Selecting among crystals of two elements by their Young's modulus

Using CHGNet 0.3.0 in the chgnet package, we went through 14 crystals of two elements one candidate at a time, looking for one with a Young's modulus of 239.59 GPa, within 9.00 GPa.

The following table collects the mean nearest-neighbour distance for each candidate, as obtained in earlier calculations.

| candidate | structure | mean nearest-neighbour distance (Å) |
|---|---|---|
| FeF2 | rutile | 2.0194 |
| GaSb | wurtzite | 2.6873 |
| Ta3Mo | P4/mmm | 2.8391 |
| WN | wurtzite | 2.0408 |
| Si3N4 | P6_3/m | 1.7439 |
| PtRu2 | CdI2 type | 2.6548 |
| NbB2 | P6/mmm | 2.0154 |
| GaAs | wurtzite | 2.4720 |
| WSi2 | P6_422 | 2.5594 |
| GaAs | rock salt | 2.7171 |
| NbP | I4_1md | 2.5522 |
| Al2O3 | R-3 | 1.8684 |
| DyAl2 | cubic Laves | 2.9411 |
| CoSi2 | fluorite | 2.3224 |

Earlier results for crystals of two elements show that those with a larger mean nearest-neighbour distance mostly have a lower Young's modulus, and we use this to guide the choice among them. We begin with WSi2, whose Young's modulus comes out at 65.66 GPa. This is too low, so we turn to a crystal with a smaller mean nearest-neighbour distance: Si3N4, whose mean nearest-neighbour distance is 1.7439 Å. It gives 239.20 GPa. The result falls within the tolerance, so this is the crystal the search was after.